Exercise: which of 11 crystals with the cubic perovskite structure that contain fluorine has a maximum zone-centre phonon frequency without LO shift of 189 cm⁻¹, within 5 cm⁻¹? The maximum zone-centre phonon frequency without LO shift is calculated with PBE in VASP, one candidate at a time. Start with what is known. Earlier calculations give the following volumes per atom for the candidates.

```
candidate  volume per atom (Å³)
KNiF3                      13.6
KZnF3                      14.1
CsCdF3                     19.0
BaInF3                     21.9
NaMgF3                     12.3
CsMgF3                     15.3
RbMgF3                     14.0
KCaF3                      18.0
NaMnF3                     14.7
KCdF3                      17.9
BaCuF3                     15.7
```

What do earlier results tell us? For crystals with the cubic perovskite structure that contain fluorine, the maximum zone-centre phonon frequency without LO shift is mostly lower when the volume per atom is larger. We pick candidates with this in mind.

Start with KNiF3. Its maximum zone-centre phonon frequency without LO shift is 376 cm⁻¹. The result lies above the target. So we turn to CsCdF3, which has a larger volume per atom of 19.0 Å³. Its value is 341 cm⁻¹. This is too high. So we pick a crystal with a larger volume per atom: BaInF3, with 21.9 Å³. It gives 192 cm⁻¹. This crystal meets the target of 189 cm⁻¹. We stop after three runs.